### Mean nearest-neighbour distance of RuSn2 (I4/mcm) as a function of biaxial strain in the (110) plane

The aim is to establish the biaxial strain in the (110) plane for which the mean nearest-neighbour distance of RuSn2 (I4/mcm) lies within 0.002 Å of 2.728 Å. To this end, runs at several settings were made with HISS in the unnamed plane-wave code. Only the settings -2, -1, 0, +1 and +2 % are accessible to calculation.

At 0 %, the starting point, the result is 2.755 Å.

The value obtained so far is too high. Since stretching a crystal usually moves its atoms apart, the next run is made at -1 %, which gives 2.742 Å.

A linear estimate from the last two results places the target near -2.1 %. The run is therefore made at -2 %, the closest setting available, and yields 2.729 Å.

It agrees with the target of 2.728 Å within the tolerance, which concludes the search.